This example asks at which pressure the minimum direct gap of H4CSN2 (Pnma) equals 6.0 eV, to within 0.1 eV. We answer it by calculations in VASP 6.6.1 with DD-RSH-CAM. The crystal structures were relaxed beforehand with r2SCAN+D3(BJ), a different method from the one used for these values. Calculations are available only at the following settings: 0, 1.5, 3 and 4.5 GPa.

The first run, at 0 GPa, gives 6.4 eV. Since the first run already sat at one end of the range of settings and its value was too high, the remaining candidates all lie on one side of it. Of these, 3 GPa comes next, and it gives 5.8 eV. From a straight line through the two most recent results, the target lies at about 2.0 GPa. So the next run is at 1.5 GPa, the nearest available setting. It gives 6.0 eV. The search therefore ends after three runs, since the result is within the tolerance.